At what biaxial strain in its plane does WMoTe2S2 (single layer) attain a mean nearest-neighbour distance of 2.560 Å, to within 0.001 Å? Calculations with PET-OMat-S in UPET are used to answer this. Within this study, a crystal can be evaluated at 0, +1.2, +2.4 and +4.8 % only.

The first run, at 0 %, gives 2.550 Å. So far the value is too low. It is known that stretching a crystal usually moves its atoms apart. The search therefore moves to +2.4 %, and the result is 2.560 Å. The target is reached at +2.4 %, where the calculated value is 2.560 Å.